There are 11 crystals that contain indium to choose from. We want one whose minimum direct gap is 1.160 eV, to within 0.040 eV. The minimum direct gap is calculated for each candidate in turn, with VASP at the r2SCAN+rVV10 level. The crystal structures were relaxed beforehand with PBE+D3(BJ). Each candidate comes with a known mean atomic mass, shown here.

\begin{tabular}{lrr}
\hline
candidate & structure & mean atomic mass (u) \\
\hline
GaIn3Se3S & P3m1 & 85 \\
InBi2SbSe6 & R3m & 113 \\
Ga3InS4 & P3m1 & 57 \\
ZnIn2S4 & R3m & 60 \\
GaInTe2 & Pm & 110 \\
Ga2In2TeSe3 & Pm & 92 \\
InS & P6\_3/mmc & 73 \\
InBi2SbTe3Se3 & Cm & 127 \\
ScInTeSe2 & R3m & 89 \\
InSb3Te3Se3 & R3m & 110 \\
Ga6In2TeSe7 & P3m1 & 83 \\
\hline
\end{tabular}

Earlier results for crystals that contain indium show a trend. Those with a higher mean atomic mass mostly have a smaller minimum direct gap. We use this to guide the choice. We start with InBi2SbTe3Se3. The result is 0.458 eV. The value falls short. Ga6In2TeSe7 has a lower mean atomic mass, namely 83 u. We calculate it and get 0.770 eV. Below target. The next choice is Ga3InS4, with a lower mean atomic mass of 57 u. Its result is 1.623 eV. A linear estimate from the last two points suggests a mean atomic mass near 71 u. The closest remaining crystal is InS, at 73 u. The result is 1.220 eV. After four runs, the search ends without a match. The results point to a mean atomic mass between 73 u and 83 u for the wanted crystal. No candidate left to try has a mean atomic mass in that window. The nearest value came from InS, with 1.220 eV.